Finding the biaxial strain in the (100) plane that gives MgScGaSnN4 (Pm) a target density

The target is a density of 4.630 g/cm³ for MgScGaSnN4 (Pm), with a tolerance of 0.010 g/cm³. We vary the biaxial strain in the (100) plane and compute each setting with PW91 in SIESTA 5.4.2. Runs are possible only at 0, +1.2, +2.4 and +3.6 %, and the search therefore stays within this set.

The first run, at 0 %, gives 4.662 g/cm³.

The current value is too high. Since stretching a crystal usually lowers its density, the search moves to +2.4 %, which gives 4.552 g/cm³.

Drawing a straight line through the last two results, we expect the target at about +0.7 %. The run at +1.2 %, the nearest setting, yields 4.602 g/cm³.

The target of 4.630 g/cm³ lies between the results for the neighbouring settings 0 % and +1.2 %, but neither result falls within the tolerance. The closest is +1.2 % with 4.602 g/cm³. A straight line between the two results reaches the target at about +0.6 %.